# Zr3Hf3Ti2O16 (C2): adjusting the biaxial strain in the (010) plane to match a given strain normal to the plane

We want the biaxial strain in the (010) plane that brings the strain normal to the plane of Zr3Hf3Ti2O16 (C2) to 0.426 %, with a tolerance of 0.080 %. To find it, we run calculations with SevenNet-l3i5 in SevenNet 0.13.0 at several settings. The available settings are limited to -1, -0.5, +0.5 and +1 %.

Run one is at +1 % and yields −0.855 %. The current value is too low, and a crystal that is stretched in a plane usually gets thinner across it. Both together point to −0.5 % as the next setting. Running it gives 0.371 %. This meets the target of 0.426 % within the tolerance, which took two runs in all.